A search among crystals that contain barium for a given bulk modulus

The goal is a bulk modulus of 24 GPa, within 4 GPa. We test 10 crystals that contain barium one by one, using PBE in VASP.

Earlier calculations provide the following values of mean nearest-neighbour distance.

```
candidate         structure  mean nearest-neighbour distance (Å)
Ba2Ta2O7              Fd-3m                                2.129
BaCl2              fluorite                                3.209
Ba3Se2S               P-6m2                                3.290
BaCd2P2               P-3m1                                2.807
BaSrMgWO6             F-43m                                2.145
CsBaI3     cubic perovskite                                3.675
BaSc2B2O7               R32                                1.630
Ba3SiSe               Pm-3m                                3.329
BaZn              CsCl type                                3.547
BaSrCl4              P4/mmm                                3.096
```

This trend holds for crystals that contain barium in earlier results: a larger mean nearest-neighbour distance mostly means a lower bulk modulus. It guides the next choice.

We start with Ba2Ta2O7. It gives 153 GPa.

Too high, so a crystal with a larger mean nearest-neighbour distance is tried: CsBaI3, at 3.675 Å, which gives 11 GPa.

By a straight line through the last two points, the target lies near a mean nearest-neighbour distance of 3.533 Å. We take BaZn, with 3.547 Å, and obtain 21 GPa.

The tolerance is met. The search is complete after three runs.